Among 13 crystals that contain aluminium, we look for one with a Young's modulus of 98 GPa ± 8 GPa. Candidates are calculated one by one with SevenNet-0 in SevenNet.

Known formation energies of the candidates, from earlier calculations:

\begin{tabular}{lr}
\hline
candidate & formation energy (eV/atom) \\
\hline
LaLu5Al2O12 (Cm) & -3.51 \\
AlInCdO4 (R3m) & -1.91 \\
ZrAl8Co4 (I4/mmm) & -0.57 \\
Al2Ga3InN6 (P3m1) & -0.68 \\
AlGaCu2O4 (Imm2) & -1.73 \\
Al3NiCu (P3m1) & -0.43 \\
YSc4Al2N7 (Cm) & -1.62 \\
AlIn5P6 (Cm) & -0.28 \\
Al6CoNi2 (I4/mmm) & -0.49 \\
AlGaInP3 (Imm2) & -0.42 \\
Sc3Al2InN6 (P3m1) & -1.24 \\
Al12Sb2AsP9 (Cm) & -0.53 \\
Sc2AlInN4 (P4/mmm) & -1.11 \\
\hline
\end{tabular}

Guide: among crystals that contain aluminium, earlier results link a higher formation energy with a lower Young's modulus in most cases. The search starts with Al2Ga3InN6, which gives 218 GPa. To lower the result, the next crystal has a higher formation energy: AlIn5P6, -0.28 eV/atom, giving 75 GPa. The last two results give a linear estimate of about -0.34 eV/atom for the formation energy. Among the rest, AlGaInP3 (-0.42 eV/atom) is nearest. It gives 79 GPa. The value falls short of the target, so the choice moves to a lower formation energy. ZrAl8Co4 (-0.57 eV/atom) gives 127 GPa. Since the value is too high, the next candidate has a higher formation energy: Al3NiCu, with -0.43 eV/atom. Result: 95 GPa. This matches the target of 98 GPa, so this crystal is the one sought. The search ends after five runs.